## Lattice parameter c of ZrTa3Nb4N8 (P3m1) as a function of pressure

Goal: find the pressure at which the lattice parameter c of ZrTa3Nb4N8 (P3m1) reaches 22.1553 Å, within 0.0100 Å. Calculations with PBE in VASP 6.6.1. We can compute at 0, 3, 6, 9 and 12 GPa, and at no setting in between.

At 0 GPa the result is 22.3583 Å. As pressure usually shortens the lattice parameters, a value that is too high calls for a step toward 3 GPa. That run gives 22.2889 Å.

Straight-line estimate: 8.8 GPa. Next run at 9 GPa, the nearest available, returns 22.1565 Å. That meets the target of 22.1553 Å within tolerance. Search closed after three runs.